The question addressed here is at which pressure the lattice parameter a of Cu3Pt (Cu3Au type) reaches 3.703 Å, within 0.004 Å, and it is answered by PW91 calculations in SIESTA. Calculations are available only at 0, 3, 6, 9 and 12 GPa, so the answer can be given only in terms of these settings.

A first calculation at 6 GPa gives a value of 3.683 Å. It is established that pressure usually shortens the lattice parameters. As the value found up to this point is too low, the search continued at 0 GPa, where the calculation gave 3.720 Å. Drawing a straight line through the two most recent runs places the target at roughly 2.8 GPa, so the next run is made at the nearest available setting, 3 GPa, and gives 3.701 Å. The run at 3 GPa, with 3.701 Å, meets the target of 3.703 Å, and the search ends after three runs.

Taken together, the runs of this section appear in the following table in chronological order.

\begin{tabular}{lr}
\hline
pressure (GPa) & a (Å) \\
\hline
6 & 3.683 \\
0 & 3.720 \\
3 & 3.701 \\
\hline
\end{tabular}